Step by step: reaching a chosen maximum zone-centre phonon frequency without LO shift in WMoTe4 (P-6m2) by changing the pressure

We want to find the pressure at which WMoTe4 (P-6m2) has a maximum zone-centre phonon frequency without LO shift of 288.75 cm⁻¹, allowing 0.60 cm⁻¹ either way. Each run is a calculation with rev-vdW-DF2 in VASP. Runs are available at 0, 1.5, 3, 4.5 and 6 GPa and at no other settings.

We start at 0 GPa and get 282.58 cm⁻¹.

The value from the first run, made at the end of the range, is too low. The remaining settings all lie on one side, so 3 GPa comes next. It yields 288.43 cm⁻¹. We are now close enough to the target of 288.75 cm⁻¹, and the search is complete after two runs.